The task is to find, among 14 crystals that contain lithium, one with a band gap of 1.641 eV to within 0.300 eV. Candidates are calculated one by one with PBE in GPAW 26.7.0. The geometries were taken from an earlier relaxation with PBEsol. For all candidates the mean atomic mass is available in advance:

```
candidate            mean atomic mass (u)
LiCdCu2 (P6_3/mmc)                   61.6
LiAgB2C2 (Imm2)                      26.7
LiCl (rock salt)                     21.2
LiMnAs (P4/nmm)                      45.6
Li2ZrO3 (C2/c)                       25.5
LiSbS3 (R3c)                         45.0
LiB (P6_3/mmc)                        8.9
LiScS2 (P-6m2)                       29.0
Li2ClF (P4/mmm)                      17.1
NaCa2LiSi2H2O8 (P1)                  18.5
Li4MgZnSiGeO8 (Pm)                   21.6
LiBeCuIr (F-43m)                     67.9
LiCuBr2 (Pmn2_1)                     57.6
LiSnO3 (P4mm)                        34.7
```

In earlier results for crystals that contain lithium, those with a higher mean atomic mass have mostly shown a smaller band gap. The search makes use of this.

Starting with Li2ClF, one obtains 6.551 eV. The result exceeds the target. The next candidate is therefore LiCuBr2, whose mean atomic mass is higher at 57.6 u, and it yields 1.512 eV. That result is within the tolerance, and this crystal is therefore the one sought.